## Finding the biaxial strain in the (10-10) plane at which GaSb (wurtzite) reaches a target mean nearest-neighbour distance

We look for the biaxial strain in the (10-10) plane at which GaSb (wurtzite) has a mean nearest-neighbour distance of 2.6326 Å. A difference of 0.0030 Å is allowed. The runs use r2SCAN in VASP. The choice is limited to -3, -2, -1 and 0 %. A run at a setting in between is not possible.

Our first calculation is at -1 %. It yields 2.6380 Å. The last run gives a value that is too high. The next setting follows from the fact that stretching a crystal usually moves its atoms apart. It is -3 %, and it gives 2.6102 Å. The runs at -3 % and -1 % bracket the target. The next run is at -2 %, in between. The result is 2.6247 Å. No setting meets the target. The target of 2.6326 Å lies between the results for -2 % and -1 %, which are neighbours. Neither result is within the tolerance. The closest is -1 %, with 2.6380 Å. A straight line between the two results reaches 2.6326 Å at about -1.4 %.